Finding the biaxial strain in the (11-20) plane that gives GaAlP2 (P3m1) a chosen in-plane stress

At which biaxial strain in the (11-20) plane does the in-plane stress of GaAlP2 (P3m1) reach -2.6 GPa, within 0.5 GPa? Calculations with LDA in CP2K 2026.2 answer this. Calculations are available only at -2.4, -1.2, +1.2 and +2.4 %.

At +2.4 %, the first result is 4.4 GPa. The last result was too high. In general, more stretching needs more tensile stress. This led to +1.2 % as the next setting, with a result of 2.2 GPa. The last two runs define a straight line. It meets the target at about -1.4 %. The next run is at -1.2 %, the nearest setting. The result is -2.3 GPa. The value is within the tolerance of the target, so the search stopped.

A full list of the runs follows. The table keeps the order in which they were made.

| strain (%) | in-plane stress (GPa) |
|---|---|
| 2.4 | 4.4 |
| 1.2 | 2.2 |
| -1.2 | -2.3 |